The task is to find, among 13 crystals of space group Pmn2_1, a crystal with a density of states near the Fermi level of 0.431 states/eV per atom, within 0.020 states/eV per atom. We calculate the density of states near the Fermi level for one candidate after another, with LDA in Quantum ESPRESSO. We take the crystal structures as relaxed earlier with PBEsol. Each candidate comes with a known mean atomic mass, listed here.

```
candidate,mean atomic mass (u)
VNiAs2,65
PtIrSi2,111
CoPdGe2,78
MnCoB2,34
IrRuSiGe,99
TiNiSi2,41
PdPtGe2,112
CoPdB2,47
NiPdSi2,55
Pt2SiSn,134
NiPdSn2,101
TiNiGe2,63
ScTaAl2,70
```

Earlier results for crystals of space group Pmn2_1 show that those with a higher mean atomic mass mostly have a lower density of states near the Fermi level. We use this to guide the choice of candidates.

The first candidate is Pt2SiSn, and its density of states near the Fermi level comes out as 0.284 states/eV per atom. The result is below the target. We therefore choose a candidate with a lower mean atomic mass, namely PdPtGe2 at 112 u, and obtain 0.284 states/eV per atom. Since the value is too low, the next candidate should have a lower mean atomic mass. We take IrRuSiGe, with 99 u, which gives 0.321 states/eV per atom. From a linear estimate based on the last two runs, the target should lie at a mean atomic mass near 60 u. The closest candidate left is TiNiGe2, with 63 u. Its result is 0.422 states/eV per atom. This is close enough to the target, so we have found the crystal in question.